Selecting among crystals with the Heusler structure that contain gold by Fermi velocity

The candidates are 8 crystals with the Heusler structure that contain gold, and the target is a Fermi velocity of 13.020 ×10⁵ m/s, within 0.400 ×10⁵ m/s. Calculations with WC in FLEUR MaX-R8.1 treat them one at a time. All structures were first relaxed with PBEsol and then used for these calculations.

The table gives the known mean atomic mass of every candidate.

| candidate | mean atomic mass (u) |
|---|---|
| Mg2CdAu | 89 |
| CuAuPt2 | 163 |
| Ni2AuBi | 131 |
| TiInAu2 | 139 |
| Zn2AgAu | 109 |
| YInAu2 | 149 |
| ScAlAu2 | 116 |
| NaAu2Sb | 135 |

Earlier results for crystals with the Heusler structure that contain gold show that those with a higher mean atomic mass mostly have a lower Fermi velocity, and this guides the choice of candidates.

1. First, YInAu2 is calculated, giving a Fermi velocity of 8.380 ×10⁵ m/s.
2. The value is too low, which points to a lower mean atomic mass. The next candidate, ScAlAu2 at 116 u, gives 7.040 ×10⁵ m/s.
3. The step to ScAlAu2 led away from the target, against the rule of thumb, so the mean atomic mass cannot be the whole story. The search carries on. Since the result falls short of the target, the next choice is Mg2CdAu, whose mean atomic mass of 89 u is lower. It yields 12.811 ×10⁵ m/s.

This crystal is the one sought, which ends the search after three runs.